Using VASP 6.6.1 with rev-vdW-DF2, band gap is calculated candidate by candidate to find which of 10 crystals of space group P2_1/m reaches 2.00 eV within 0.10 eV. The table below lists the mean nearest-neighbour distance of each candidate, known from earlier calculations.

\begin{tabular}{lr}
\hline
candidate & mean nearest-neighbour distance (Å) \\
\hline
Pb3TeO6 & 2.064 \\
Pb3SeO6 & 1.974 \\
MoTe2 & 2.745 \\
ReWS4 & 2.397 \\
PbSnS2 & 2.721 \\
Ge3SO6 & 1.724 \\
Sn2Se3S & 2.679 \\
TiTeSe & 2.621 \\
ReMoTe4 & 2.715 \\
Pb3SO6 & 1.879 \\
\hline
\end{tabular}

The choice of candidates relies on a trend from earlier results for crystals of space group P2_1/m: a larger mean nearest-neighbour distance mostly goes with a smaller band gap.

The calculation for TiTeSe comes first and returns 0.00 eV. Since the value is too low, Pb3SeO6 is tried next, having a smaller mean nearest-neighbour distance of 1.974 Å. It yields 2.04 eV. This crystal is the one sought, and the search ends after two runs.